**Finding a target elastic constant C13 among crystals that contain zinc**

Out of 12 crystals that contain zinc, we look for a crystal whose elastic constant C13 comes to 30.0 GPa, allowing 4.0 GPa. Its elastic constant C13 is computed candidate by candidate with SevenNet-l3i5 in SevenNet 0.13.0.

Earlier calculations give the mean nearest-neighbour distance of each candidate, and these values are listed in the table below.

```
candidate    structure  mean nearest-neighbour distance (Å)
ZnCoTeO            R3m                                 2.07
Mg2Zn2SeS3        P3m1                                 2.41
Mg2ZnCdO4         P4mm                                 2.11
Mn3Zn2Au         P-3m1                                 2.60
Zn2CdHg3Se6       P3m1                                 2.60
Zn3Cu2O5           R3m                                 1.98
Zn5SnTe6          P3m1                                 2.71
MgZnCdTe3         P3m1                                 2.76
ZnCdCuO3          P3m1                                 2.02
Zn4TeSeS2        P-4m2                                 2.44
HfZn2GeO6           R3                                 1.96
ZnHg4Te4Se         I-4                                 2.71
```

In earlier results for crystals that contain zinc, a larger mean nearest-neighbour distance has mostly been accompanied by a lower elastic constant C13. We use this trend to decide which of the candidates to examine.

We start with ZnCdCuO3, for which the calculation gives 94.2 GPa. Because the last value is too high, the next candidate should have a larger mean nearest-neighbour distance. Zn2CdHg3Se6, at 2.60 Å, is chosen and yields 32.4 GPa. This is within the tolerance around the target of 30.0 GPa, so the crystal sought has been found.